Using VASP 6.6.1 with PBEsol, 12 crystals that contain germanium are screened one at a time for a formation energy of −0.570 eV/atom, within 0.070 eV/atom.

Below are the candidates with their mean nearest-neighbour distance, obtained in earlier calculations.

| candidate | mean nearest-neighbour distance (Å) |
|---|---|
| TiNi6Si3Ge3 (P-6m2) | 2.39 |
| Si4Ge7Sn (P3m1) | 2.43 |
| Ba2SrAl3Ge3H3 (R3) | 2.14 |
| ZnBeGe2N4 (I-4) | 1.84 |
| TaSi2Ge2C (Imm2) | 2.17 |
| Cd2WGeO6 (R3) | 1.97 |
| Zn2GeO3 (Cm) | 1.94 |
| Be2GeSnSb4 (I-4) | 2.51 |
| Ge5Pb (I-4m2) | 2.52 |
| CdGeO3 (R-3) | 1.96 |
| MgZnAgGe (F-43m) | 2.82 |
| TiMoGe (I4/mmm) | 2.60 |

Earlier results for crystals that contain germanium show that those with a larger mean nearest-neighbour distance mostly have a higher formation energy. This guides the choice of candidates.

A first calculation for TiMoGe returns −0.468 eV/atom. With the result too high, the search moves to Ge5Pb, whose mean nearest-neighbour distance is 2.52 Å, a smaller value. It yields 0.138 eV/atom. Ge5Pb goes against the rule of thumb, showing that mean nearest-neighbour distance does not fully determine the result. Further candidates follow. Next, TaSi2Ge2C, picked for its smaller mean nearest-neighbour distance of 2.17 Å because the last value was too high. It returns 0.269 eV/atom. The result for TaSi2Ge2C moved away from the target, against the rule of thumb, so mean nearest-neighbour distance is not all that counts. The search continues. With the result too high, the search moves to ZnBeGe2N4, whose mean nearest-neighbour distance is 1.84 Å, a smaller value. It yields −0.527 eV/atom. Since this crystal fits, the search stops after four runs.